At which share of Sr replaced by Ca does the Debye temperature of SrO (rock salt) come to 471.32 K, within 10.00 K? This is answered with calculations using PET-OMAD-S in UPET 0.3.1. At settings other than 0, 25, 50, 75 and 100 %, no runs could be done.

A first run at 75 % results in 578.06 K. This lies above the target. To find out which way to go, a second run is made at 50 %, and it gives 512.04 K. The last two runs give a linear estimate of about 35 %. The nearest setting to this is 25 %, where the result is 469.87 K. The result lies close enough to 471.32 K to count as a match, and the search stopped here.